The biaxial strain in the (0001) plane at which the minimum direct gap of Al2GaN3 (P3m1) reaches 4.99 eV, within 0.01 eV, is sought by calculations with PBE0@PBE in GPAW 26.7.0. The calculations were performed on structures relaxed in advance with PBEsol. Calculations can be carried out at -0.5, 0, +0.5 and +1 % and at no other settings.

A value of 4.97 eV results from the initial run at 0 %.

This is too low, and one run does not show which way to go, so a second run is made at +1 %. It gives 4.91 eV.

A linear estimate from the last two runs places the target at about -0.33 %. The run is made at -0.5 %, the nearest available setting, and gives 4.99 eV.

This is within the tolerance, and the search ends after three runs.